Out of 11 crystals of space group R3m, one is sought whose elastic constant C33 equals 322.3 GPa within 7.0 GPa. The elastic constant C33 is computed candidate by candidate with LDA in CP2K 2026.2.

Earlier calculations give the mean nearest-neighbour distance of each candidate. The values are listed below.

```
candidate  mean nearest-neighbour distance (Å)
Si6SnC                                  2.1415
Al4Sb3As                                2.5628
ScSbSe3                                 2.6902
AlInAs2                                 2.4793
AlInSbN                                 2.1347
MgGeN2                                  1.8542
SbAsTe2Se                               2.8720
InBAsP                                  2.1274
Zn2TeS                                  2.3798
In2GeTe3S                               2.7854
SbAsSe3                                 2.7212
```

In crystals of space group R3m, the elastic constant C33 and the mean nearest-neighbour distance have mostly varied in opposite directions in earlier results. The search relies on this tendency when choosing candidates. Al4Sb3As is calculated first. The result is 118.5 GPa. Too low a value calls for a smaller mean nearest-neighbour distance. The candidate MgGeN2, with 1.8542 Å, is calculated next and gives 322.4 GPa. The candidate MgGeN2 gives 322.4 GPa and so meets the target of 322.3 GPa. In all, two runs were made.